Here's the question: at which share of Sr replaced by La does the density of states near the Fermi level of Sr2Bi (I4/mmm) reach 1.028 states/eV per atom, to within 0.010 states/eV per atom? We answer it with r2SCAN calculations in VASP 6.6.1. Before guessing, remember that the setting can only be 25, 50, 75 and 100 %, because those are the runs we are able to do.

Starting with 100 %, the result is 1.117 states/eV per atom. Look at where we started: an end of the range, and the value was already too high. Only one direction is left, so we go to 75 %, which gives 1.032 states/eV per atom. Here the result is inside the tolerance, and the search is done after two runs.